The aim here is to find the pressure at which Ti2SiGe (Pmmm) has a lattice parameter a of 3.5640 Å, give or take 0.0050 Å, using calculations with LDA in the unnamed code. The calculations can only be run at a fixed set of settings, however: 0, 5, 10 and 20 GPa.

The opening run is made at 10 GPa and returns 3.5389 Å. Because pressure usually shortens the lattice parameters, a value that is too low points towards 0 GPa. Running that setting yields 3.5946 Å. If the last two results are joined by a straight line, the target lies at about 5.5 GPa. The nearest setting available, 5 GPa, gives 3.5643 Å. That lies within the tolerance, and no further runs are needed.

Below, the runs are listed one by one, in the same order as they were performed.

| pressure (GPa) | a (Å) |
|---|---|
| 10 | 3.5389 |
| 0 | 3.5946 |
| 5 | 3.5643 |